**Finding a crystal with a chosen bulk modulus among crystals of space group P4mm**

The goal is a bulk modulus of 138 GPa, within 6 GPa, found among 10 crystals of space group P4mm. The bulk modulus of each candidate is calculated in turn with MACE-MPA-0 in MACE.

From earlier calculations, we already know the volume per atom of every candidate. The table lists them.

```
candidate	volume per atom (Å³)
TiNbCr2N2	10.917
Cu2AgPt	14.420
LaB5P	11.895
Ta4BrN	16.770
ZrHfTi2N4	10.930
Ta5Co11	12.768
Co3NiPtRu5	12.917
Ag3Rh3Sb2	17.481
CoCu3Sb2	15.561
Fe2CoPt	12.903
```

For crystals of space group P4mm, the volume per atom and the bulk modulus have mostly moved in opposite directions in earlier results. So we pick candidates with that in mind.

1. The search opens with Fe2CoPt, whose bulk modulus is 197 GPa.
2. Since the result is too high, we turn to Cu2AgPt, which has a larger volume per atom (14.420 Å³). It gives 135 GPa.

That fits the target of 138 GPa. The crystal is found after two runs.